Which of 10 crystals that contain sodium has an elastic constant C12 of 17 GPa, within 2 GPa? Candidates are calculated one at a time with PET-OMAD-S in UPET 0.3.1.

The following volumes per atom come from earlier calculations on the candidates.

| candidate | structure | volume per atom (Å³) |
|---|---|---|
| NaTaN2 | R-3m | 11.85 |
| Na3PSe4 | P-42_1c | 23.66 |
| Cs2NaInI6 | P4/mmm | 43.74 |
| K2NaInF6 | Fm-3m | 15.89 |
| NaAu2 | cubic Laves | 19.74 |
| NaMoSO | R3m | 13.34 |
| NaYSe2 | R-3m | 24.96 |
| Na2InPb | F-43m | 27.15 |
| Na2LiCuSe2 | P-6m2 | 19.72 |
| NaSrAs | half-Heusler | 30.42 |

Among crystals that contain sodium, earlier results show that a larger volume per atom mostly goes with a lower elastic constant C12. This guides the choice of candidates.

The first candidate is Na2LiCuSe2, with an elastic constant C12 of 39 GPa.

This is too high, so the next candidate has a larger volume per atom: Na2InPb, with 27.15 Å³. It gives 24 GPa.

The last two results give a linear estimate of about 30.62 Å³ for the volume per atom, so NaSrAs, at 30.42 Å³, is next. It gives 16 GPa.

This crystal is the match, found after three runs.